Finding the thickness of a film with (110) faces that gives BC2N (P222_1) its wanted surface energy

For BC2N (P222_1), we search for the thickness of a film with (110) faces that brings the surface energy to 2.428 J/m², within 0.050 J/m². Each run uses PBEsol in GPAW 26.7.0. The available runs use 5.1, 7.7, 10.2 and 12.8 Å, and nothing lies in between.

A first run at 10.2 Å returns 3.403 J/m². The result lies above the target, and one run leaves the direction open. We therefore calculate at 7.7 Å and find 3.285 J/m².

The last step goes the right way but not far enough, so we move on to 5.1 Å. It gives 2.404 J/m². With this value inside the tolerance, no further run is needed.